# Tuning the mean nearest-neighbour distance of Sb2PI (P3m1) through the pressure

The question here is which pressure brings the mean nearest-neighbour distance of Sb2PI (P3m1) to 2.845 Å within 0.002 Å, and we address it with PBE+D3(BJ) in the unnamed code. Runs were possible at 0, 1.5, 3, 4.5 and 6 GPa and at no other settings, which limits the question to these points.

The first run, at 0 GPa, gives 2.883 Å. The value so far was too high. Because pressure usually brings the atoms closer together, the next run used 3 GPa, which gave 2.856 Å. Drawing a straight line through the last two results places the target near 4.2 GPa. The run at 4.5 GPa, the nearest possible setting, gives 2.845 Å. The value is therefore acceptable, and the search concludes after three runs in total.